# Control of density in CoMo (R-3m) by biaxial strain in the (0001) plane

We determine, with PET-OMat-S calculations in UPET 0.3.1, the biaxial strain in the (0001) plane that brings the density of CoMo (R-3m) to 9.50 g/cm³ within 0.02 g/cm³. The available settings are limited to -1.5, -0.75, 0, +0.75 and +1.5 %.

The first run, at −1.5 %, gives 9.88 g/cm³.

The value so far is too high. Since stretching a crystal usually lowers its density, the next setting is −0.75 %, which gives 9.79 g/cm³.

A linear estimate from the last two runs places the target near +1.67 %. The closest setting that can be run is +1.5 %, and it gives 9.51 g/cm³.

The result lies within the tolerance, so the search stops here.